We searched 9 films that contain selenium for an ionisation energy of 5.9 eV within 0.1 eV, calculating one candidate at a time with PBE in GPAW 26.7.0. From earlier calculations, the candidates have the following band gaps:

| candidate | crystal structure | film | band gap (eV) |
|---|---|---|---|
| In2Se3(0001) | R-3c | 6.3 Å | 0.70 |
| Cd5Se2S3(010) | Cm | 8.5 Å | 1.53 |
| SiSe2(110) | I-42d | 10.0 Å | 1.94 |
| Zn4TeSe2S(11-20) | P3m1 | 4.1 Å | 2.75 |
| Cd3TeSeS(010) | Imm2 | 8.9 Å | 1.21 |
| HfPtSe2S2(110) | Imm2 | 15.8 Å | 0.27 |
| Zn3Se2S(110) | – | 12 Å, S at the surface | 1.60 |
| Ag2Se(001) | P2_12_12_1 | 7.7 Å | 0.46 |
| Zr3Se2O4(100) | – | 7 Å, Se at the surface | 0.24 |

For films that contain selenium, earlier results mostly pair a larger band gap with a higher ionisation energy, and this guides the search.

1. We start with Ag2Se(001), which gives 5.0 eV.
2. Since the value is too low, we pick Zn4TeSe2S(11-20) with its larger band gap (2.75 eV) and obtain 5.9 eV.

The target, 5.9 eV, is met within tolerance, so the search ends with this crystal after two runs.